# Target mean nearest-neighbour distance of NaN3 (R-3m): determination of the required pressure

The pressure at which the mean nearest-neighbour distance of NaN3 (R-3m) reaches 1.4564 Å within 0.0030 Å is sought. It is determined by PBEsol calculations with VASP 6.6.1. Results can be obtained at 0, 2.5, 5, 7.5 and 10 GPa and at no intermediate or additional settings.

Starting at 0 GPa, the result is 1.5125 Å.

It is known that pressure usually brings the atoms closer together. With the current value too high, 2.5 GPa was therefore chosen next, and 1.4921 Å was obtained.

The linear estimate based on the last two runs is 6.9 GPa. Taking the nearest available setting, 7.5 GPa, yields 1.4671 Å.

A linear estimate from the last two runs puts the target near 9.6 GPa. At 10 GPa, the closest setting available, 1.4582 Å is obtained.

This is within the tolerance, and the search ends.